The bulk modulus of ZrP (rock salt) is to be brought to 138.18 GPa (tolerance 4.00 GPa) by varying the share of P replaced by N. Each run uses PET-OMAD-S in UPET. Available settings for the runs: 0, 25, 75 and 100 %. No other values can be run.

Run 1, at 100 %, gives 239.96 GPa. The starting setting was the end of the available range, and its value was too high. The search can move in one direction only. Next: 25 %, giving 148.01 GPa. The step was in the right direction but fell short. At 0 % the result is 138.55 GPa. The target was 138.18 GPa, and this result is within tolerance. Done.